Setting the density of Ga2InP3 (Cm) through the share of P replaced by As

At which share of P replaced by As does the density of Ga2InP3 (Cm) reach 5.41 g/cm³, within 0.05 g/cm³? Answered by PBEsol calculations in VASP. Choice of setting is restricted to 0, 16.7, 50, 83.3 and 100 %.

Run 1, at 16.7 %, gives 4.61 g/cm³. Too low. A second run at 83.3 % shows which way to go. It gives 5.28 g/cm³. A straight line through the last two results points to about 96 %. 100 % is the nearest setting and gives 5.42 g/cm³. This lies within tolerance. No further runs are needed.